# Screening crystals of space group C2/m by shear modulus

The question was which of 11 crystals of space group C2/m has a shear modulus of 136.5 GPa, within 6.0 GPa. The shear modulus had to be calculated with PET-MAD-S 1.6 in UPET 0.3.1 for one candidate at a time. The table below lists the volume per atom of each candidate, as known from earlier calculations.

```json
[
  {"candidate": "Li2LuBiS4", "volume per atom (Å³)": 20.40},
  {"candidate": "Ca3Zr2HfN6", "volume per atom (Å³)": 13.12},
  {"candidate": "K4AgAuAs2", "volume per atom (Å³)": 29.53},
  {"candidate": "Li3Al2Bi2", "volume per atom (Å³)": 23.62},
  {"candidate": "Hf3SiSe8", "volume per atom (Å³)": 24.07},
  {"candidate": "Cs2SiS4", "volume per atom (Å³)": 32.16},
  {"candidate": "Zr8CN7", "volume per atom (Å³)": 12.28},
  {"candidate": "Sc4AlN5", "volume per atom (Å³)": 10.70},
  {"candidate": "Nb2W3", "volume per atom (Å³)": 16.74},
  {"candidate": "HfNb2MoC4", "volume per atom (Å³)": 11.25},
  {"candidate": "Zr2Hf2CuAu", "volume per atom (Å³)": 19.87}
]
```

Earlier results for crystals of space group C2/m show that those with a larger volume per atom mostly have a lower shear modulus. I used this to guide the choice of candidates. For Cs2SiS4, the first candidate, the result was 8.2 GPa. To bring the value up, the next crystal needed a smaller volume per atom. I took Nb2W3, with 16.74 Å³, and the result was 81.7 GPa. As the value was too low, I moved to HfNb2MoC4, whose volume per atom of 11.25 Å³ is smaller. It gave 157.7 GPa. On a straight line through the two latest results, the target corresponds to a volume per atom of about 12.78 Å³. Among the remaining crystals, Ca3Zr2HfN6 is closest at 13.12 Å³. It gave 133.3 GPa. This crystal is therefore the one sought, found after four runs.